### A crystal among crystals that contain indium with the target shear modulus

Here is how I searched 12 crystals that contain indium for a shear modulus of 64.63 GPa, to within 2.00 GPa. Each candidate was calculated separately with PET-MAD-S 1.6 in UPET.

Here is the volume per atom for each candidate, taken from earlier calculations:

| candidate | structure | volume per atom (Å³) |
|---|---|---|
| Al5InAs5P | Pm | 23.353 |
| Al2GaInSe6 | R3 | 21.991 |
| InAgCl2 | R-3m | 25.962 |
| In5SbAs2P2 | I-4m2 | 28.508 |
| NaY2Zn8In | Pmm2 | 18.625 |
| InN | rock salt | 12.591 |
| ScAlIn4As5N | P3m1 | 25.063 |
| In2PN | Pmc2_1 | 20.100 |
| YAl3In4N8 | Cm | 13.695 |
| Al2Ga5InP8 | Cm | 20.984 |
| InCuTe2 | P3m1 | 30.230 |
| AlIn5SbAs3P2 | P1 | 27.480 |

I chose with one rule in mind: for crystals that contain indium, earlier results show the volume per atom and the shear modulus mostly move in opposite directions, so a larger volume per atom points to a lower shear modulus.

1. First up was ScAlIn4As5N, at 14.58 GPa.
2. That was too low. I tried InN next, with a volume per atom of 12.591 Å³, which is smaller, and found 105.89 GPa.
3. A straight line through the last two results puts the target at a volume per atom of about 18.227 Å³. Of the crystals left, NaY2Zn8In comes nearest (18.625 Å³), and it gave 27.67 GPa.
4. Joining the last two results with a straight line, I expected the target at a volume per atom of roughly 15.774 Å³. So I took YAl3In4N8 (13.695 Å³) and got 65.67 GPa.

That makes this the crystal I was after, matching 64.63 GPa closely enough.